The question is at which pressure the mean nearest-neighbour distance of MgF2 (Pa-3) reaches 1.97 Å, within 0.01 Å. Calculations with PBEsol in VASP answer it. Runs are available only at 0, 5, 10 and 20 GPa.

At 0 GPa, the first run gives 2.02 Å. The last result was too high. The next setting was chosen on the side indicated by a known effect. That effect is that pressure usually brings the atoms closer together. With 10 GPa, the value is 1.97 Å. This is within the tolerance of the target, so the search stops.